## Target static permittivity of Rb2S (antifluorite): scan over pressure

The task was to find the pressure at which the static permittivity of Rb2S (antifluorite) reached 5.59, within 0.04. This was answered with calculations using PBEsol in VASP. The available settings were 0, 1, 2 and 3 GPa, and no runs were made at other values.

The first run, at 0 GPa, gave 6.28.

The opening run sat at one end of the range of settings, and its result was too high. That left settings on one side only, and the run at 1 GPa that followed gave 5.85.

A straight line through the last two runs reached the target at about 1.6 GPa. The nearest available setting was 2 GPa, which gave 5.57.

The value fell within the tolerance around the target of 5.59, which ended the search.